Search across crystals that contain silicon for a given volume per atom

This workflow searches 13 crystals that contain silicon for a volume per atom of 27.8 Å³, accepting results within 0.6 Å³. Each candidate is calculated in turn with PBE in VASP 6.6.1.

The candidates, with their known values of mean atomic mass, are as follows.

```
candidate  structure  mean atomic mass (u)
Si2Sb5Se      P6/mmm                  93.0
Cu4Si3         P-43m                  48.3
Si2BiTe5        P3m1                 112.9
PdRu5Si       P4/mmm                  91.4
Si7N           Im-3m                  26.3
MoSi3          Im-3m                  45.1
Si5Ge           Cmmm                  35.5
SiN        CsCl type                  21.0
Si2O            Ima2                  24.1
Si4Se3         P-43m                  49.9
Si3Cl2         P-6m2                  31.0
Si3C          Pmn2_1                  24.1
Ga2SiS          P2/m                  49.9
```

The choice of candidate is guided by earlier results for crystals that contain silicon: in these, the mean atomic mass and volume per atom mostly rise together, so a higher mean atomic mass points to a larger volume per atom.

We begin with MoSi3, which gives 16.6 Å³.

The last result is short of the target, so the search moves to Si2Sb5Se, which has a higher mean atomic mass (93.0 u). It returns 27.9 Å³.

This is the crystal the search was looking for, so it ends here.